Among 11 crystals that contain antimony, find one with an elastic constant C44 of 10 GPa (tolerance 1 GPa). Calculations: SevenNet-l3i5 in SevenNet 0.13.0, one candidate per run. Previous calculations provide the volume per atom for each candidate, listed below.

```
candidate           volume per atom (Å³)
GeSb2O6 (R3)                       13.90
GaInSbP (R3m)                      28.22
Ga3In2Sb5 (R3m)                    32.66
Al2SbP (R3m)                       25.24
Li2NbSbS6 (R-3)                    20.14
Li4CuAgSb2 (R3m)                   17.20
AlInSbP (P-4m2)                    28.19
Al3GaSb2P2 (P-4m2)                 24.86
SnSb2O6 (R3)                       15.63
InSb (wurtzite)                    36.58
GaCdSbSe (R3m)                     29.86
```

Earlier results for crystals that contain antimony show that a larger volume per atom mostly goes with a lower elastic constant C44, which guides the choice here.

I started with SnSb2O6. Its elastic constant C44 comes out as 24 GPa. Above the target. A larger volume per atom is tried with AlInSbP (28.19 Å³), which gives 29 GPa. The result of AlInSbP moved away from the target, so the volume per atom is only part of the picture. Since the value is too high, the next candidate is InSb, whose volume per atom is larger (36.58 Å³). Result: 10 GPa. This crystal fits, so the search stops.